From 11 films that contain indium, a crystal is to be identified whose band gap is 0.423 eV, within 0.050 eV. The band gap is obtained one candidate at a time from PBE calculations in VASP 6.6.1.

The mean nearest-neighbour distance of each candidate is known from earlier calculations and is listed below.

```
candidate          crystal structure                     film  mean nearest-neighbour distance (Å)
In2SbAs(11-20)                   R3m                    6.8 Å                                 2.72
In5Bi3As2(100)                     –  12 Å, As at the surface                                 2.91
InAu2SnSb2(11-20)                R3m                    9.7 Å                                 2.81
In2Ni(101)                    I4/mcm                    4.2 Å                                 2.64
In2AuSn2(001)                   C2/m                    6.4 Å                                 2.96
In3Pb2Te5(110)                     –  11 Å, Pb at the surface                                 3.08
Ga2InSb2P(11-20)                P3m1                    6.5 Å                                 2.57
Al2InSb3(010)                   Imm2                   20.2 Å                                 2.72
Al4InSb5(11-20)                  R3m                    4.5 Å                                 2.67
Y2ScInN4(010)                     Cm                    8.4 Å                                 2.20
Sc4AlInN6(010)                  Pmmn                    9.4 Å                                 2.04
```

Among films that contain indium, the band gap has in earlier results mostly fallen as the mean nearest-neighbour distance rises, and the search is guided accordingly.

1. The first candidate is In2AuSn2(001), whose band gap comes out as 0.000 eV.
2. The result lies below the target. The next choice is therefore In2SbAs(11-20), whose mean nearest-neighbour distance of 2.72 Å is smaller. Its result is 0.389 eV.

This crystal is therefore the one sought, and the search ends.